The aim is to find, among 9 crystals of space group I4_1/amd that contain germanium, one with a density of 3.421 g/cm³ to within 0.100 g/cm³. Candidates are calculated one after another using PBEsol in GPAW 26.7.0. Known values of the mean atomic mass for all candidates appear in the table below.

```
candidate,mean atomic mass (u)
SiGe2,57.78
Si2Ge,42.93
Cu2GeO4,37.67
GeO2,34.88
Ge2C,52.42
HfGeO4,52.52
Ge2Sn,87.99
BaGe2,94.20
Hg2Ge,157.94
```

For crystals of space group I4_1/amd that contain germanium, earlier results indicate that the density is mostly higher where the mean atomic mass is higher. This trend guides the choice.

As a starting point, BaGe2 is calculated, giving a density of 5.724 g/cm³. The value is above the target. Moving to a lower mean atomic mass, the search turns to SiGe2 (57.78 u), which gives 4.376 g/cm³. This is too high, so a crystal with a lower mean atomic mass comes next: Si2Ge, whose mean atomic mass is 42.93 u. It gives 3.398 g/cm³. Since its value falls within the tolerance, this crystal is the one sought.